## The biaxial strain in the (010) plane at which YInN2 (P2_1/m) reaches the wanted minimum direct gap

We looked for the biaxial strain in the (010) plane that brings the minimum direct gap of YInN2 (P2_1/m) to 0.721 eV, with a tolerance of 0.030 eV, using r2SCAN in VASP 6.6.1. Our choice was restricted to the settings we could actually run, which were -1.5, 0, +1.5 and +3 %.

We started at +1.5 % and got 0.969 eV. The result is too high. With only one point the direction is unclear, so we checked −1.5 % as well: 1.318 eV. The linear estimate from the last two runs is about +3.6 %. We used +3 %, the nearest available setting, which gives 0.727 eV. We stopped here, since this result is within the tolerance. In total the search took three runs.